The aim here is to find the share of Sn replaced by Ge for which MgSn5O6 (Pmm2) has a mean nearest-neighbour distance of 1.9582 Å, within 0.0050 Å, using r2SCAN+rVV10 calculations in VASP. Runs are limited to 0, 20, 60, 80 and 100 %, and no intermediate settings are available.

The first run, at 60 %, gives 2.0381 Å. Because this is above the target and one run cannot show the trend, a second run at 20 % is needed. It yields 2.0786 Å. The last step went the wrong way, so the next run is at 80 %, on the other side. It gives 1.9718 Å. This step went the right way without reaching the target. Continuing in the same direction to 100 % gives 1.9583 Å. The target value is thus reached within the tolerance, and the search ends at this point.